The band gap of AsOF (Cc) should come to 5.42 eV, within 0.02 eV. Calculations in VASP with TASK show at which pressure this happens. The crystal structures come from an earlier relaxation with HSE06+D3. Runs are possible only at 0, 2, 4 and 8 GPa.

At 0 GPa, the first result is 5.58 eV. The first run uses the setting at one end of the range and gives a value that is too high. Only settings on one side remain, so 2 GPa comes next. It gives 5.42 eV. With this result inside the tolerance, the search ends. It takes two runs in all.